## Search among films that contain oxygen for a target ionisation energy

Among 10 films that contain oxygen, we looked for an ionisation energy of 2.0 eV to within 0.1 eV, calculating one candidate at a time with PBEsol+D3 in SIESTA. Each candidate's mean nearest-neighbour distance had been calculated earlier. These values are given below.

```
candidate      crystal structure    film  mean nearest-neighbour distance (Å)
CdO(11-20)              wurtzite   3.6 Å                               2.1112
ZnO(110)             zinc blende   6.4 Å                               1.9064
Si2N2O(010)               Cmc2_1   8.3 Å                               1.6576
LaAuO2(11-20)               R-3m   5.8 Å                               2.0726
La2O3(10-11)               P-3m1   8.9 Å                               2.2818
Zn2CdO3(110)              Cmc2_1  10.1 Å                               1.9689
K2Zn6O7(100)            P4_2/mnm  10.8 Å                               2.0146
In2Ge2O7(110)               C2/m   5.3 Å                               1.8491
GeO2(0001)                P3_121   5.6 Å                               1.7222
In2O3(0001)                 R-3c   4.8 Å                               2.0493
```

For films that contain oxygen, earlier results indicated that the ionisation energy is mostly lower where the mean nearest-neighbour distance is larger. The choice was guided by this. For In2O3(0001), the first candidate, the result was 5.8 eV. Too high. The next candidate, La2O3(10-11), had a larger mean nearest-neighbour distance of 2.2818 Å and came out at 2.1 eV. The result was within the tolerance, and the search ended with this crystal.